Search over pressure for a prescribed volume per atom of GaAs (NiAs type)

To identify the pressure giving a volume per atom of 17.47 Å³ (tolerance 0.10 Å³) for GaAs (NiAs type), we performed PBEsol calculations in GPAW 26.7.0 at several settings. Runs are available at 0, 4, 8 and 12 GPa and at no other settings.

The initial setting of 0 GPa results in 18.99 Å³. Because pressure lowers the volume per atom, a result that is too high points towards 4 GPa. The calculation at that setting gives 18.17 Å³. The last two values, joined by a straight line, point to about 7.4 GPa. Since 8 GPa is the closest available setting, it was used next and gives 17.52 Å³. This lies within the tolerance, and the search ends here.